At which strain along [001] under uniaxial stress does MgTe (zinc blende) reach a birefringence of 0.004, within 0.001? We answer this with PBEsol calculations in VASP. Any run has to use one of -1, 0, +1 and +2 %.

Starting at 0 %, the calculation yields 0.000. That is too low, and one run does not show which way to go, so a second run follows at -1 %. It gives -0.005.

Linearly, the last two runs point to about +0.8 %. Running at +1 %, the nearest available, yields 0.005. This lies within the tolerance of the target, so the search ends after three runs.